Among 12 crystals that contain zirconium, we look for a density of 8.1 g/cm³ within 0.3 g/cm³, running r2SCAN+SOC calculations in the unnamed plane-wave code for one candidate at a time. For every candidate, the mean atomic mass is known in advance. The table lists it.

```
candidate  structure  mean atomic mass (u)
ZrHfO4         P-4m2                    56
ZrNb3N4       I4/mmm                    53
ZrN        NiAs type                    53
ZrHfN           Cmmm                    95
ZrHf2TaN4       P3m1                    86
ZrHfTaN3        P3m1                    82
ZrTaC2          R-3m                    74
BaZrO3        I4/mcm                    55
Zr3VC4          Cmmm                    47
ZrNbC2         P-3m1                    52
ZrIn2F6         C2/m                    48
ZrSF2         P4/mmm                    40
```

The search relies on earlier results for crystals that contain zirconium, in which a higher mean atomic mass mostly comes with a higher density.

The search begins with ZrHfTaN3. Its density is 12.0 g/cm³. To bring the value down, we take ZrHfO4, a crystal with a lower mean atomic mass of 56 u. The result is 8.3 g/cm³. This is the crystal in question, and the search ends after two runs.